Using LDA in SIESTA 5.4.2, the minimum direct gap is calculated candidate by candidate until one of the 9 films that contain sulfur comes within 0.1 eV of 1.8 eV.

For each candidate, the mean nearest-neighbour distance is already known from earlier calculations:

| candidate | crystal structure | film | mean nearest-neighbour distance (Å) |
|---|---|---|---|
| CaMgS2(10-10) | R-3m | 6.7 Å | 2.492 |
| SrCu2S2(100) | I4/mmm | 11.2 Å | 2.392 |
| HfSO(001) | P2_13 | 8.4 Å | 2.125 |
| Cd2TeS(110) | – | 9 Å, S at the surface | 2.568 |
| MgZnSeS(11-20) | P3m1 | 16.1 Å | 2.380 |
| Zn2SeS(010) | Pmc2_1 | 13.7 Å | 2.336 |
| Pb2TeS(010) | – | 8 Å, S at the surface | 2.947 |
| CaPbTeS(11-20) | – | 9 Å, S at the surface | 2.828 |
| Hg3TeS2(110) | – | 7 Å, S at the surface | 2.622 |

Earlier results for films that contain sulfur show that those with a larger mean nearest-neighbour distance mostly have a smaller minimum direct gap. This guides the choice of candidates. For MgZnSeS(11-20), the first candidate, the result is 2.4 eV. That is too high, so a crystal with a larger mean nearest-neighbour distance comes next: Cd2TeS(110), with 2.568 Å. It gives 1.1 eV. A straight line through the last two results puts the target at a mean nearest-neighbour distance of about 2.467 Å. Of the remaining candidates, CaMgS2(10-10) comes nearest (2.492 Å), and it gives 1.8 eV. This is the crystal that was looked for, so the search ends here.